**Volume per atom of WMoTe2Se2 (P3m1) as a function of biaxial strain in the (0001) plane**

This search looks for the biaxial strain in the (0001) plane that gives WMoTe2Se2 (P3m1) a volume per atom of 24.83 Å³, with a tolerance of 0.04 Å³. All runs use rVV10 in VASP. The available settings are limited to 0, +0.75, +1.5 and +2.25 %.

The run at 0 % comes first and gives 24.04 Å³. It is known that stretching a crystal usually gives it more volume. The value so far being too low, +0.75 % was chosen next and gave 24.28 Å³. By a straight line through the two latest values, the target lies at about +2.47 %. At +2.25 %, the nearest setting, the result is 24.81 Å³. This lies within the tolerance of the target, so the search ends.